Our task is to find, among 13 films that contain gallium, a crystal whose work function is 3.22 eV, within 0.06 eV. Each candidate is calculated in turn with PBEsol, using GPAW.

We start from values of mean nearest-neighbour distance that were already calculated for every candidate:

```
candidate          crystal structure                     film  mean nearest-neighbour distance (Å)
GaCuPtAs(11-20)                 P3m1                    5.7 Å                                2.429
Ca2GaSb(010)                    Amm2                    4.6 Å                                2.859
Be2GaCo4Ge(11-20)               R-3m                    5.8 Å                                2.306
Ta5Ga9Pd6(100)                     –  10 Å, Pd at the surface                                2.631
Al6Ga(100)                      C2/m                    9.4 Å                                2.787
CeGa2Pd2(100)                 P4/nmm                    8.4 Å                                2.598
NbGa3(100)                    I4/mmm                    7.5 Å                                2.661
V2Ga5(100)                    P4/mbm                   13.3 Å                                2.590
NaGa4(100)                    I4/mmm                    4.2 Å                                2.667
Ca3GaAg2(001)                      –  14 Å, Ga at the surface                                2.912
Zr3Ga2(100)                   P4/mbm                    7.3 Å                                2.715
GaAu(001)                       Pnma                    6.3 Å                                2.587
LiGa4CdIr2(110)                    –   8 Å, Cd at the surface                                2.590
```

A useful guide comes from earlier results for films that contain gallium. Those with a larger mean nearest-neighbour distance mostly have a smaller work function, so we pick candidates with this in mind. Starting with Al6Ga(100), we obtain 4.07 eV. This is too high, so we turn to a crystal with a larger mean nearest-neighbour distance: Ca3GaAg2(001), whose mean nearest-neighbour distance is 2.912 Å. It gives 3.23 eV. This crystal meets the requirement, which completes the search.